Our question is at what biaxial strain in the plane normal to [001] the minimum direct gap of MgS (rock salt) reaches 3.73 eV, allowing a tolerance of 0.02 eV. To answer it, we run calculations with PBE in the unnamed plane-wave code. Only -3, -2, -1.5, -1, -0.5, 0, +0.5, +1, +2.5 and +3 % are available as settings for the runs, and any answer must be chosen from among them.

At 0 %, the starting point of the search, the result is 3.60 eV. The value is below the target. Since one run does not show the direction, we try +3 % next and get 3.22 eV. The last two runs define a straight line that crosses the target at around -1.03 %. At -1 %, the closest setting to that, the result is 3.67 eV. A straight line through the last two runs reaches the target at about -1.53 %. The nearest setting available is -1.5 %, and it gives 3.70 eV. If we draw a straight line through the two most recent results, it meets the target near -2.00 %. We therefore run at -2 %, the closest available setting, and get 3.74 eV. The result lies within the tolerance, which means the search is finished. Reaching 3.73 eV took five runs.